Locating a target volume per atom within crystals of space group R-3m

Target: volume per atom of 29.9 Å³, tolerance 0.6 Å³. Candidates: 9 crystals of space group R-3m. Method: PET-OMat-S. Program: UPET. Calculations are made one candidate at a time. Candidates and their known mean atomic mass:

```
candidate  mean atomic mass (u)
CdPb3S4                  107.78
TlBiS2                   119.37
GeSnTe2                  111.63
ScTlTe2                  126.13
HfNb                     135.70
Sr2NCl                    56.17
Al3Rh                     45.96
Al4CoRu                   44.66
Zr3Ge3N8                  43.12
```

Selection rule, valid for crystals of space group R-3m: a higher mean atomic mass mostly indicates a larger volume per atom, according to earlier results. The first candidate is Al4CoRu. Its volume per atom is 16.0 Å³. Since the value falls short of the target, the search moves to a higher mean atomic mass. ScTlTe2, at 126.13 u, gives 32.2 Å³. The two most recent results, on a straight line, reach the target at a mean atomic mass of approximately 114.56 u. Calculated next: GeSnTe2 (111.63 u), with 29.9 Å³. This is the crystal that was looked for. No further candidates are examined.